Selection among crystals of three elements by band gap

Among 12 crystals of three elements, which one has a band gap of 5.20 eV, to within 0.20 eV? Candidates are calculated one after the other with revPBE+D3(BJ) in Quantum ESPRESSO. The crystal structures used in these calculations had previously been relaxed with PBEsol.

Each candidate is listed below together with its mean atomic mass, which is already known.

```
candidate         mean atomic mass (u)
MgZnO2 (P-4m2)                      30
Si2N2O (Cmc2_1)                     20
Cu2BrN (C2)                         55
Al2SbP (R3m)                        52
LiSbF6 (R-3)                        30
CaZnO2 (P3m1)                       34
Al4Sb3As (P-43m)                    69
K10BrN3 (P-6m2)                     37
Hg2SeS (Cm)                        128
Al2GaAs3 (Imm2)                     58
Cs4Sb3Br3 (Cm)                     114
Ga6AsP5 (P3m1)                      54
```

In earlier results for crystals of three elements, those with a higher mean atomic mass have mostly shown a smaller band gap. The search makes use of this relation when selecting candidates.

1. The first calculation is carried out for Cu2BrN and yields a band gap of 0.00 eV.
2. The value lies below the target. The search therefore moves to Si2N2O, whose mean atomic mass of 20 u is lower, and obtains 5.23 eV.

This crystal is therefore the one sought, and the search ends after two runs.